At which strain along [001] under uniaxial stress does the transverse strain of NaSr2SiI (P4mm) hit 0.04 %, within 0.01 %? We find out by running r2SCAN calculations in GPAW. The choice is restricted to the settings we can actually run, which are -2, -1, +1 and +2 %.

Our first run is at +1 %. It comes out at −0.04 %. So far the result is too low. We know that a crystal that is stretched in one direction usually shrinks across it, so that points to −1 % as the next setting. It gives 0.04 %. The search ends here, since this is within the tolerance. Total: two runs.